The question here is which of 10 films with (010) faces has a net spin moment per atom of 0.9 μB, within 0.1 μB. The net spin moment per atom is calculated for one candidate at a time with PBEsol in the unnamed plane-wave code. Earlier calculations already provide the density of states near the Fermi level for every candidate, and these values are collected in the following table.

```
candidate        crystal structure                     film  DOS within 0.2 eV of the Fermi level (states/eV per atom)
Nb2VWO8(010)                  Cmm2                   10.2 Å                                                        0.4
Mn2CrMoAs4(010)                  –  12 Å, Mo at the surface                                                        0.8
CoCu5Pt(010)                    Cm                    6.5 Å                                                        0.8
Ti2Ru2SeO7(010)                  –  13 Å, Se at the surface                                                        0.6
TaCrN2(010)                     Cm                    6.2 Å                                                        0.6
FeCoRu(010)                      –   8 Å, Ru at the surface                                                        1.3
Co2CuAg(010)                    Cm                    5.2 Å                                                        1.0
FeNiB(010)                    Ima2                    7.5 Å                                                        0.8
HfVO4(010)                    Cmmm                    9.9 Å                                                        0.4
CoPtGe2(010)                     –   7 Å, Co at the surface                                                        0.7
```

Earlier results for films with (010) faces indicate that a higher density of states near the Fermi level mostly goes with a larger net spin moment per atom, and the workflow uses this to choose among the candidates. The first candidate is CoCu5Pt(010), whose net spin moment per atom comes out as 0.2 μB. With the last result too low, FeCoRu(010) is chosen next for its higher density of states near the Fermi level of 1.3 states/eV per atom. Its calculation gives 1.4 μB. A straight line through the last two results puts the target at a density of states near the Fermi level of about 1.1 states/eV per atom. Of the remaining candidates, Co2CuAg(010) comes closest with 1.0 states/eV per atom, and it gives 0.9 μB. The result matches the target of 0.9 μB within the tolerance, so the search stops with this crystal.